Adjusting the strain along [100] under uniaxial stress to obtain a given transverse strain in SnPb2SeS2 (Imm2)

The aim here is to find the strain along [100] under uniaxial stress that gives SnPb2SeS2 (Imm2) a transverse strain of 0.610 % within 0.060 %. All calculations were done with PBEsol in VASP. Only -2, -1, +1 and +2 % can be used as settings.

At +2 %, the first calculation yields −0.639 %. I found the value to be too low. As a crystal that is stretched in one direction usually shrinks across it, the next setting to try was +1 %, and it gave −0.326 %. A linear estimate from the last two points gives about −2.0 %, so I chose the nearest available setting, −2 %. This yields 0.647 %. This is within the tolerance of the target, so I stopped the search here.